### Which of the arsenic-doped crystals meets a target change in volume per atom?

From a pool of 11 arsenic-doped crystals, one candidate at a time is calculated with r2SCAN+D3(BJ)-ATM in the unnamed code, with the goal of finding a change in volume per atom of 0.909 % to within 0.100 %.

Earlier calculations provide the distance to the site's neighbours for every candidate, as summarised in the following table.

| candidate | crystal structure | defect | mean distance to neighbours (Å) |
|---|---|---|---|
| ZnCu2SiS4 | Pmn2_1 | As-doped, cell of 32 atoms | 2.33 |
| Cd3SeS2 | P3m1 | As-doped, cell of 24 atoms | 2.60 |
| Cu2O | Pn-3m | As-doped, cell of 24 atoms | 2.11 |
| W2SeS3 | P3m1 | As-doped, cell of 24 atoms | 2.53 |
| PdSeS | Pca2_1 | As-doped, cell of 24 atoms | 2.42 |
| ZrHf2S6 | P-3m1 | As-doped, cell of 36 atoms | 2.70 |
| ZnS | P6_3mc | As-doped, cell of 48 atoms | 2.56 |
| Mo2Te3Se | P3m1 | As-doped, cell of 24 atoms | 2.53 |
| TaSiC2 | P3m1 | As-doped, cell of 48 atoms | 2.23 |
| CdCu2GeS4 | Pmn2_1 | As-doped, cell of 32 atoms | 2.40 |
| Zr3Se4S2 | R3 | As-doped, cell of 36 atoms | 2.65 |

Previous results for arsenic-doped crystals reveal an inverse correlation: those with a larger distance to the site's neighbours mostly exhibit a smaller change in volume per atom. This informs the order of evaluation.

We begin with As-doped Cu2O, for which the change in volume per atom is 1.764 %. With the value too high, a larger distance to the site's neighbours is sought, and As-doped TaSiC2 (2.23 Å) is selected. It returns 2.607 %. For As-doped TaSiC2, the value departed from the target rather than approaching it, which shows that the distance to the site's neighbours is not the sole factor. Further candidates are considered. Since the result lies above the target, the next candidate should have a larger distance to the site's neighbours. The choice is As-doped PdSeS (2.42 Å), giving -3.759 %. A straight line through the last two results places the target at a distance to the site's neighbours of about 2.28 Å. Of the remaining candidates, As-doped ZnCu2SiS4 (2.33 Å) comes closest and gives 1.113 %. A linear estimate based on the two latest results gives a distance to the site's neighbours of about 2.33 Å. The closest remaining crystal, As-doped CdCu2GeS4 (2.40 Å), yields 0.923 %. This crystal therefore meets the criterion of 0.909 %, and the search concludes after five runs.